Here is our question. At which biaxial strain in the (10-10) plane does the mean nearest-neighbour distance of Li2MgPb (P6_3/mmc) reach 2.85 Å, within 0.01 Å? We answer it with PBEsol calculations in VASP 6.6.1. Only the following settings can be chosen for a run: -2.4, -1.2, 0, +1.2 and +2.4 %.

Our starting point is 0 %. There the calculation gives 2.83 Å. The current value is too low. Here the physics helps, since stretching a crystal usually moves its atoms apart. The next setting is therefore +2.4 %. It gives 2.87 Å. From the last two runs, a linear estimate gives about +1.2 %. The nearest available setting is +1.2 %. It yields 2.85 Å. This result is within the tolerance. No more runs are needed.